The question is at which share of Al replaced by Te the lattice parameter a of AlP (zinc blende) reaches 5.4905 Å, within 0.0040 Å. I answered it with PBEsol calculations in Quantum ESPRESSO. You can't pick an arbitrary value here. Runs are possible only at 0, 3.7, 6.25 and 12.5 %.

The run at 12.5 % is the starting point, and it yields 5.5400 Å. Too high on the first try, and that try was already at one end of the range. So the remaining candidates all lie on one side, and the next run uses 6.25 %, giving 5.5087 Å. The linear estimate through the last two runs is about 2.6 %. Running the nearest setting, 3.7 %, gives 5.4901 Å. That is within the tolerance, so the search stops here.